# Progress on matching a set electron affinity among films with (11-20) faces

We have been working through 10 films with (11-20) faces to find one with an electron affinity of 3.929 eV, within 0.100 eV, by calculating the electron affinity of each candidate in turn with PBEsol in Quantum ESPRESSO.

The band gap of each candidate is known from earlier calculations and is listed in the table below.

| candidate | crystal structure | film | band gap (eV) |
|---|---|---|---|
| CdSe(11-20) | wurtzite | 6.5 Å | 1.8 |
| ZnCdHgSe3(11-20) | P3m1 | 8.4 Å | 1.1 |
| MgZnNF(11-20) | P-6m2 | 3.5 Å | 2.4 |
| Al2O3(11-20) | R-3c | 7.2 Å | 3.2 |
| Mg2Cd2HgS5(11-20) | R3m | 6.1 Å | 1.9 |
| SnPbSe2(11-20) | R-3m | 4.3 Å | 1.2 |
| Zn3Cd2S5(11-20) | R3m | 7.8 Å | 2.2 |
| HgSnN2(11-20) | P3m1 | 7.1 Å | 0.2 |
| BaCaF4(11-20) | R-3m | 4.1 Å | 5.9 |
| BeO(11-20) | wurtzite | 8.1 Å | 6.0 |

For films with (11-20) faces, previous results indicate that the electron affinity tends to be smaller where the band gap is larger, and the choice of the next candidate followed this trend. A first calculation, for BeO(11-20), yielded an electron affinity of 1.346 eV. With the value below the target, we moved to Zn3Cd2S5(11-20), whose band gap of 2.2 eV is smaller, and found 3.961 eV. With this result the sought crystal had been found, and no further candidates were examined.